Among 11 crystals of space group P3m1, one with a density of 9.7 g/cm³ within 0.2 g/cm³ is sought. rev-vdW-DF2 calculations in VASP treat one candidate at a time.

The candidates and their mean atomic masses, known in advance:

<table>
<tr><th>candidate</th><th>mean atomic mass (u)</th></tr>
<tr><td>YAl2BN4</td><td>26.21</td></tr>
<tr><td>NbPt3Se7S</td><td>105.25</td></tr>
<tr><td>NbMoSeS3</td><td>60.67</td></tr>
<tr><td>Pt3Te2Se2S2</td><td>118.06</td></tr>
<tr><td>TiWTeS3</td><td>75.91</td></tr>
<tr><td>ScGa2B3As6</td><td>55.53</td></tr>
<tr><td>Cu2SeS</td><td>59.53</td></tr>
<tr><td>Pt2Te2SeS</td><td>126.07</td></tr>
<tr><td>Mo4Te2SeS5</td><td>73.19</td></tr>
<tr><td>W2Mo2Te3Se5</td><td>111.44</td></tr>
<tr><td>ZrWMoO8</td><td>45.36</td></tr>
</table>

Earlier results for crystals of space group P3m1 show that those with a higher mean atomic mass mostly have a higher density. This trend guides the choice of candidates, and it applies only to crystals of space group P3m1. Mo4Te2SeS5 comes first and gives 6.1 g/cm³. Too low: the search moves to a higher mean atomic mass, choosing Pt2Te2SeS (126.07 u). The result is 9.6 g/cm³. The value lies within the tolerance, so this crystal is the answer to the search.